The biaxial strain in the (0001) plane at which the band gap of MgZnTe2 (P3m1) reaches 2.16 eV, within 0.01 eV, is determined from GLLB-SC calculations performed with GPAW. The geometries used here were obtained from an earlier relaxation with PBEsol. Calculations were restricted to -1.6, -0.8, 0, +0.8 and +1.6 %.

At +1.6 %, a value of 2.06 eV is obtained. The value from the first run at an extreme setting was found to be too low, which left settings on one side only. 0 % was taken next and gave 2.22 eV. A linear estimate from the last two runs places the target near +0.60 %, so the closest available setting, +0.8 %, is used next and yields 2.16 eV. This result is within the tolerance, so the search was concluded.